For SiGeSn2O8 (P2/m), the question is which biaxial strain in the (001) plane gives a minimum direct gap of 2.934 eV, within 0.020 eV. Calculations with HSE06@PBE, run in GPAW 26.7.0, are used to answer it. The crystal structures were relaxed beforehand with PBE, a different method from the one used for the values here. The runs were limited to 0, +0.75, +1.5 and +2.25 %, and any answer has to be chosen from among these settings.

The first run, at +1.5 %, gives 2.734 eV. This is too low, and with only one run it is not yet clear which way to go. A second run is therefore made at +0.75 %, giving 2.837 eV. From the last two runs, a linear estimate places the target at roughly +0.04 %. The next run is at 0 %, the closest available setting, and yields 2.937 eV. This is close enough to 2.934 eV to stop, after three runs in total.